Which of the crystals of space group P1 has the required static permittivity?

We are given 9 crystals of space group P1 and wish to find one whose static permittivity lies within 0.20 of 10.45. The static permittivity is computed for a single candidate at a time, with r2SCAN in the unnamed plane-wave code. The table below gives the band gap of each candidate, taken from earlier calculations.

\begin{tabular}{lr}
\hline
candidate & band gap (eV) \\
\hline
Mg4SiGeSn2N8 & 2.58 \\
ZrSi3Ge2O12 & 5.13 \\
SiGe3N4O2 & 3.91 \\
MgGa2TeSe3 & 2.19 \\
Zn4SiGe3N8 & 2.43 \\
AlGa3InBP6 & 1.49 \\
Si2GeN4 & 4.33 \\
Li2AlInSeS3 & 3.22 \\
Al2Ga4As3P3 & 1.73 \\
\hline
\end{tabular}

Previous results for crystals of space group P1 suggest that a larger band gap generally accompanies a lower static permittivity. The choice of candidate is guided by this.

1. The search opens with ZrSi3Ge2O12, which gives 5.50.
2. Too low, so a smaller band gap is wanted. We take MgGa2TeSe3 (2.19 eV), which yields 9.19.
3. That is too low, so we turn to a crystal with a smaller band gap: AlGa3InBP6, whose band gap is 1.49 eV. It gives 11.49.
4. From a linear estimate, a band gap of about 1.81 eV should hit the target. Of the remaining crystals, Al2Ga4As3P3 is closest at 1.73 eV, and its result is 11.44.

Taking the results so far together with the rule that has guided the search, the crystal we are looking for should have a band gap between 1.73 eV and 2.19 eV. None of the candidates not yet tried falls within that range, so the search ends here. The closest result was that of Al2Ga4As3P3, at 11.44.